# Finding a target band gap among crystals that contain arsenic

Among 14 crystals that contain arsenic, one with a band gap of 1.786 eV (tolerance 0.070 eV) is wanted. Candidates are calculated singly with r2SCAN+D3(BJ) in GPAW 26.7.0. Structures come from an earlier relaxation with r2SCAN. The candidates and their known mean atomic masses are listed here.

```
candidate    structure  mean atomic mass (u)
Al2SbAs          P-6m2                 62.66
Al5As3P2          Imm2                 42.16
Al6SbAs3P2        P3m1                 47.53
In6SbAs3P2        P3m1                 91.45
AlBAs2           P-3m1                 46.91
AgHgAsS3            Cc                 79.93
Al3AsP2             Cm                 36.30
AlIn5As4P2        Pmm2                 80.23
AlAs          P4_2/mnm                 50.95
In3AsP2          P-3m1                 80.22
Ga3AsP2           P3m1                 57.67
Al3GaSb2As2       Amm2                 68.00
Al2BAsP2         I-4m2                 33.61
In5As3P2          Imm2                 86.08
```

Previous results for crystals that contain arsenic show mean atomic mass and band gap moving in opposite directions in most cases, with a higher mean atomic mass usually paired with a smaller band gap. This guides the selection.

For Al3AsP2, the first candidate, the calculated band gap is 2.167 eV. Too high. The next candidate, AlBAs2, has a higher mean atomic mass of 46.91 u and gives 0.000 eV. Joining the last two results by a straight line gives a mean atomic mass of about 38.17 u. Al5As3P2, with 42.16 u, is nearest among those left and yields 1.760 eV. This crystal meets the target of 1.786 eV within tolerance, so the search stops.